Using Quantum ESPRESSO with PBEsol, we determine the pressure at which the minimum direct gap of TiSi2SnO8 (P3) comes to 3.714 eV, allowing a tolerance of 0.007 eV. Runs are limited to 0, 1.5, 3 and 4.5 GPa, and no intermediate settings are available.

We begin at 0 GPa, which gives 3.546 eV. A value that is too low at the outermost setting leaves only one direction for the search. The next run therefore used 3 GPa, and the value obtained was 3.715 eV. The deviation from the target is now within the tolerance. In all, two runs were made.